Strain along [0001] under uniaxial stress needed to reach a target volume per atom in ZrWN2 (P-6m2)

Using PBE in GPAW, we determine at which strain along [0001] under uniaxial stress the volume per atom of ZrWN2 (P-6m2) comes to 11.102 Å³, within 0.010 Å³. Calculations are available only at the following settings: 0, +1, +2 and +3 %.

At 0 %, the starting point, the result is 11.046 Å³. Because stretching a crystal usually gives it more volume, a result that is too low tells us which side to search on. The next run uses +2 % and gives 11.171 Å³. A straight line through the last two runs reaches the target at about +0.9 %. The nearest available setting is +1 %, which gives 11.107 Å³. The run at +1 % gives 11.107 Å³, which meets the target. In total the search needed three runs.